Here we search for the pressure that gives CaCN2 (R-3m) a minimum direct gap of 4.13 eV, with a tolerance of 0.01 eV, by running PBEsol calculations in Quantum ESPRESSO. Runs are available at 0, 2, 4, 6 and 8 GPa and at no other settings.

A first calculation at 2 GPa yields 4.23 eV. Since the value is too high and one run gives no direction, we probe at 4 GPa. This gives 4.18 eV. A linear estimate from the last two runs points to about 6.0 GPa. The nearest setting available is 6 GPa, and there the result is 4.13 eV. With 4.13 eV at 6 GPa, the target is met, and the search is done after three runs.

The runs described so far are summarised below, in the order in which they were done.

\begin{tabular}{lr}
\hline
pressure (GPa) & minimum direct gap (eV) \\
\hline
2 & 4.23 \\
4 & 4.18 \\
6 & 4.13 \\
\hline
\end{tabular}